At which biaxial strain in the (001) plane does the in-plane stress of Ti2TaMo3 (Cmmm) reach -4.153 GPa, within 0.700 GPa? EAM calculations in LAMMPS 22 Jul 2025 are used to find out. Runs are available only at -2, -1, +1 and +2 %.

The search starts at +1 %, where the value is 3.284 GPa. Because more stretching needs more tensile stress, a value that is too high calls for a move toward -2 %. That run gives -7.732 GPa. A linear estimate from the last two runs puts the target near -1.0 %. The closest setting available is -1 %, and it yields -3.665 GPa. The value falls inside the tolerance, and the search ends here.